This search looks for the biaxial strain in the (001) plane at which the mean nearest-neighbour distance of GaInP2 (P-4m2) hits 2.453 Å to within 0.002 Å, using PET-OMat-S as implemented in UPET 0.3.1. Runs are possible only at -2, -1, 0, +1 and +2 %.

We start at 0 % and get 2.450 Å. The value so far is too low. Since stretching a crystal usually moves its atoms apart, the next setting to try is +1 %, which gives 2.459 Å. Between the neighbouring settings 0 % and +1 % the result passes through 2.453 Å, but neither run lands within the tolerance. The nearest is 0 % with 2.450 Å. A straight line between the two results puts the crossing at about +0.3 %. No setting is found.